**Finding a chosen maximum zone-centre phonon frequency without LO shift among crystals of three elements**

Among 14 crystals of three elements, one is wanted with a maximum zone-centre phonon frequency without LO shift of 176 cm⁻¹, give or take 20 cm⁻¹. The maximum zone-centre phonon frequency without LO shift comes from GFN1-xTB calculations in tblite, run for one candidate at a time.

Earlier calculations already give the bulk modulus for every candidate, as listed here.

```
candidate  structure  bulk modulus (GPa)
Ti4CN3          C2/m               243.4
NbW3S8         P-6m2                60.3
NaAg4I5         C2/m                47.4
Al5AsP4           Cm                69.4
B3P2N           P3m1               214.1
Al3AsP2        I-4m2                69.2
IrRu3O8         C2/m               171.8
Ge4Sn5Pb         R3m                53.5
Ti3SeS2        P-6m2                82.5
In7AsP6           Cm                65.6
Ti3CN2          Immm               247.5
Be4CdTe5       I-4m2                75.6
TiMoS4            Pm                49.9
In7As6P           R3                54.5
```

In earlier results for crystals of three elements, the ones with a higher bulk modulus mostly had a higher maximum zone-centre phonon frequency without LO shift as well. This serves as a guide for the search.

The search starts with Al3AsP2, which gives 405 cm⁻¹. Too high. Moving to a lower bulk modulus, the next choice is NaAg4I5 (47.4 GPa), which yields 169 cm⁻¹. This crystal is within the tolerance, and the search is complete.